Problem: from 8 crystals of space group Imm2, find a crystal with a volume per atom of 14.179 Å³ (tolerance 0.500 Å³). The volume per atom is computed with SevenNet-0 in SevenNet for one candidate at a time.

The following table gives the known mean atomic mass of every candidate.

```
candidate	mean atomic mass (u)
Mg2Zn2SiGeO8	29.1
La2GaPt2As	135.4
Cu2SiTe3	89.7
MgCu2O3	33.2
GaIn2As2N	77.2
LuScTa2O8	59.2
SiGe	50.4
AlGa2P3	43.2
```

Earlier results for crystals of space group Imm2 show that those with a higher mean atomic mass mostly have a larger volume per atom. This guides the choice of candidates.

For SiGe, chosen first, the result is 22.041 Å³.

This is too high, so a crystal with a lower mean atomic mass is taken next: Mg2Zn2SiGeO8, with 29.1 u. It gives 10.217 Å³.

Joining the last two results by a straight line gives a mean atomic mass of about 36.2 u for the target. Among those left, MgCu2O3 is closest, at 33.2 u, and it gives 11.806 Å³.

Since the value falls short of the target, we turn to a crystal with a higher mean atomic mass, AlGa2P3 (43.2 u). Its result is 20.882 Å³.

Taken together, the results so far and the rule that guided the search place the wanted crystal at a mean atomic mass between 33.2 u and 43.2 u. None of the untried candidates falls in that range, so the search ends without a match. The closest result was that of MgCu2O3, at 11.806 Å³.